Setting the mean nearest-neighbour distance of LaTiNO2 (I2_12_12_1) by biaxial strain in the (001) plane

For LaTiNO2 (I2_12_12_1), we look for the biaxial strain in the (001) plane that brings the mean nearest-neighbour distance to 2.1037 Å, to within 0.0020 Å, using PBEsol calculations in VASP 6.6.1. The available settings are limited to 0, +1, +2 and +3 %.

At 0 %, the first result is 2.0662 Å. So far the result is too low, and stretching a crystal usually moves its atoms apart. That points to +2 %, and the run there gives 2.0912 Å.

Using a straight line through the two latest runs, the estimate is about +3.0 %. The nearest setting available is +3 %. Result: 2.1030 Å. Close enough to 2.1037 Å, so no further runs are needed.